The problem is to find which of 14 crystals of space group P-3m1 has a mean nearest-neighbour distance of 2.5607 Å, within 0.0500 Å. The mean nearest-neighbour distance is calculated with rev-vdW-DF2 in VASP, for one candidate at a time.

For all candidates, the mean atomic mass is known in advance. The values are as follows.

```
candidate	mean atomic mass (u)
Sc2GeSb2S7	52.54
ZrHf2S6	71.17
Sc2CdSnO6	41.70
ZrSn3Se4S4	74.29
BSe	44.89
BS	21.44
Zn3H4O5	23.35
Cr2Ge2O5	36.58
Mg3ZnI8	96.12
TaWSe4	113.45
SiH	14.55
PtSn4Se10	97.31
BTe	69.20
PdMoTe4	118.80
```

Since earlier results for crystals of space group P-3m1 show that a higher mean atomic mass mostly accompanies a larger mean nearest-neighbour distance, we let the mean atomic mass guide the choice.

1. The search starts at SiH, whose calculated mean nearest-neighbour distance is 1.5023 Å.
2. The value lies below the target, which points to a crystal with a higher mean atomic mass. For Mg3ZnI8, with 96.12 u, the result is 2.8972 Å.
3. A straight line through the last two results puts the target at a mean atomic mass of about 76.44 u. Of the remaining candidates, ZrSn3Se4S4 comes nearest (74.29 u), and it gives 2.6526 Å.
4. A linear estimate from the last two results places the target near a mean atomic mass of 66.09 u. The closest remaining candidate is BTe, with 69.20 u. It yields 1.9939 Å.
5. The result falls short of the target. We therefore turn to ZrHf2S6, whose mean atomic mass is higher at 71.17 u, and obtain 2.5506 Å.

The value is within the tolerance of the target, and this crystal is the one sought.